## Tuning the lattice parameter a of CsCl (CsCl type) by share of Cl replaced by Br

CsCl (CsCl type): vary share of Cl replaced by Br until the lattice parameter a is 4.248 Å (tolerance 0.009 Å). Calculated with PBEsol using the unnamed plane-wave code. Runs are available only at 0, 25, 50, 75 and 100 %.

The first calculation, at 0 %, gives 4.068 Å. Result of the first run is below the target. That run already sat at the limit of the range, so the search can only move one way. 25 % gives 4.116 Å. A line through the last two results gives about 94 %. Nearest setting is 100 %, result 4.242 Å. This is within the tolerance around the target of 4.248 Å, so the search ends here after three runs.